How the thickness of a film with (001) faces controls the ionisation energy of TiO2 (Pnma)

Here the task is to find which thickness of a film with (001) faces gives TiO2 (Pnma) an ionisation energy of 6.580 eV, within 0.003 eV, and PBE calculations in Quantum ESPRESSO do the work. What we have to work with is a fixed set of settings, namely 4.5, 9.1, 13.6 and 18.1 Å.

First we try 18.1 Å. That gives 6.590 eV. The first run lay at the limit of the available settings, and its value is too high. Of the settings left, 9.1 Å is taken next. The result is 6.571 eV.

With the target bracketed by 9.1 Å and 18.1 Å, 13.6 Å is the natural next setting. It gives 6.582 eV. That is within the tolerance of the target, so the search stops here.